This search looked for a crystal among 13 crystals of two elements whose longitudinal speed of sound came to 4.291 km/s within 0.100 km/s, calculating each candidate in turn with MACE-MPA-0+D3(BJ) in MACE 0.3.16. Before the search, the volume per atom of each candidate was known from earlier calculations. The values were these.

```
candidate    structure  volume per atom (Å³)
TiO2            P3_121                18.659
Lu2O3             R-3c                13.339
AlSb       zinc blende                28.929
CdS          rock salt                20.049
ZnO        zinc blende                12.161
BaS          rock salt                32.754
InP        zinc blende                25.965
AlSb          wurtzite                28.919
CaS          rock salt                22.487
GaAs          wurtzite                22.943
InSb       zinc blende                34.751
Sc2Se3            C2/m                23.358
B2S3            P3_121                17.831
```

For crystals of two elements, earlier results showed that the longitudinal speed of sound was mostly lower where the volume per atom was larger. The search made use of this.

First, B2S3 was calculated, giving 5.033 km/s. A result that high called for a larger volume per atom. The next candidate, Sc2Se3, with a volume per atom of 23.358 Å³, gave 4.447 km/s. From the last two results, a straight line gave a volume per atom of roughly 24.829 Å³ for the target. InP, with 25.965 Å³, was nearest among those left and gave 4.854 km/s. Contrary to the rule of thumb, InP gave a result further from the target. The volume per atom evidently did not decide everything, and the search continued. Since the value was above the target, the search moved to a larger volume per atom with AlSb (zinc blende), at 28.929 Å³, which gave 4.734 km/s. The result exceeded the target, and BaS, whose volume per atom was 32.754 Å³, was chosen for its larger volume per atom. It gave 4.348 km/s. This crystal met the tolerance, and the search stopped after five runs.